# The biaxial strain in the (100) plane at which TaVO5 (P2_1/m) reaches a target band gap

The aim is to find the biaxial strain in the (100) plane that gives TaVO5 (P2_1/m) a band gap of 1.45 eV, to within 0.02 eV. We run calculations with PBE in GPAW to find it. Only the following settings are possible for the runs: -2, -1, 0, +1 and +2 %.

We start at 0 %. The result is 1.54 eV.

That is too high. To find out which way to go, we make a second run at -2 %. The result is 1.72 eV.

Fitting a straight line to the last two runs, we expect the target at about +1.0 %. We run at +1 %, as close as we can get. The result is 1.45 eV.

This result is within the tolerance. The search took three runs in total.